## Minimum direct gap across crystals that contain aluminium and choice of a crystal with the wanted value

Which of 12 crystals that contain aluminium has a minimum direct gap of 2.9 eV, within 0.1 eV? To answer this, the minimum direct gap was calculated for one candidate at a time with PBE in ABINIT.

Already available for all candidates is the mean atomic mass, as listed here.

| candidate | mean atomic mass (u) |
|---|---|
| AlGa5P6 (Cm) | 46.79 |
| NbAlO4 (P-4m2) | 30.65 |
| ScAlGaInO6 (R3) | 35.25 |
| AlCuO2 (R-3m) | 30.63 |
| Al2S3 (R-3c) | 30.03 |
| LiAlO2 (P4_12_12) | 16.48 |
| AlBP2 (R3m) | 24.93 |
| YScAl2O6 (P-3m1) | 28.38 |
| Al5InN6 (P31m) | 27.81 |
| AlGa2AsP2 (P3m1) | 50.55 |
| AlSb (zinc blende) | 74.37 |
| AlN (zinc blende) | 20.49 |

In earlier results for crystals that contain aluminium, a higher mean atomic mass usually came with a smaller minimum direct gap. Candidates were selected with this in mind.

1. For NbAlO4, the first candidate, the result is 2.2 eV.
2. Since the value is below the target, the next choice is AlN, whose mean atomic mass is lower at 20.49 u. The result is 4.0 eV.
3. From a straight line through the two most recent results, the target corresponds to a mean atomic mass of roughly 26.70 u. The nearest remaining candidate, Al5InN6 (27.81 u), gives 2.9 eV.

Because this result lies within the tolerance, this crystal is the one sought, identified after three runs.